Find, with LAK in VASP 6.6.1, the pressure that gives SnC (P6_3mc) a minimum direct gap of 1.645 eV within 0.020 eV. All structures had been relaxed with PBEsol first. The search is restricted to the settings 0, 3, 6 and 12 GPa.

Start at 6 GPa, which gives 1.781 eV. Too high, and one run shows no direction, so a second run follows at 12 GPa: 1.990 eV.

The last two runs, joined by a straight line, point to about 2.1 GPa. At 3 GPa, the closest available, the result is 1.658 eV. This is within the tolerance of the target, so the search ends.